From a set of 11 crystals that contain cobalt, a crystal with a density of 6.17 g/cm³ is sought, with a tolerance of 0.10 g/cm³. The density is computed for one candidate at a time using r2SCAN in VASP 6.6.1.

For all candidates, the mean atomic mass is available in advance. The values are as follows.

```
candidate,structure,mean atomic mass (u)
Co3NiSiGe,Pm,56.0
Co2NiRhRu,Cm,76.1
CoPd2PtSi4,Pm,72.4
Co6Pd2Si7Ge,Pm,52.2
TaCo2Si2,I4/mmm,71.0
NaCo2CuO4,C2/m,33.5
CoPd3Si2Ge2,Pm,72.5
CoPdSi2,Pmc2_1,55.4
TiTaNb2Co4,Amm2,81.3
Fe4Co3Ni,Cmmm,57.4
TiAlCoCu,Pmm2,49.3
```

The selection of candidates is guided by earlier results for crystals that contain cobalt, in which a higher mean atomic mass mostly goes with a higher density. The first candidate is TiAlCoCu, whose density comes out as 6.32 g/cm³. The value lies above the target. The search therefore moves to NaCo2CuO4, whose mean atomic mass of 33.5 u is lower, and obtains 6.14 g/cm³. This is the crystal that was sought, and the search concludes here.